This memo sets out a search among 9 crystals that contain selenium for an effective hole mass of 0.422 mₑ within 0.020 mₑ, calculating one candidate at a time with PBE in SIESTA 5.4.2.

The minimum direct gap of each candidate is known from earlier calculations and is listed below.

| candidate | structure | minimum direct gap (eV) |
|---|---|---|
| Mg2Hg2Te3Se | Fmm2 | 0.672 |
| MgZn3SeS3 | Pm | 2.034 |
| CdSe | zinc blende | 0.604 |
| ZnPb2Se2S | I-4m2 | 1.115 |
| BiSbSe3 | Pmc2_1 | 0.807 |
| HgPbSeS | P3m1 | 1.005 |
| Mg2Zn4SeS5 | P3m1 | 1.933 |
| Zn4SeS3 | P-43m | 1.925 |
| Mg3ZnCd2Se3S3 | Cm | 1.700 |

The selection draws on earlier results for crystals that contain selenium, in which a larger minimum direct gap has mostly been accompanied by a larger effective hole mass.

First candidate: Mg2Hg2Te3Se, giving an effective hole mass of 0.189 mₑ. This is below the target, so a crystal with a larger minimum direct gap was chosen next: Mg3ZnCd2Se3S3, whose minimum direct gap is 1.700 eV. It gives 0.422 mₑ. This is the crystal sought, and the search ends after two runs.